The pressure at which the lattice parameter c of ZnPb2Te2Se (P3m1) reaches 11.305 Å, within 0.040 Å, is sought. It is determined by calculations with PET-OMat-S in UPET. No settings other than 0, 1.5, 3 and 6 GPa are available for runs.

At 3 GPa, a value of 10.654 Å is obtained. So far the value is too low. It is known that pressure usually shortens the lattice parameters, and the search is therefore moved to 0 GPa, where 11.332 Å results. The tolerance is met, and no further runs are needed. In all, two runs were made. The exact target, 11.305 Å, corresponds to about 0.12 GPa when the runs are interpolated.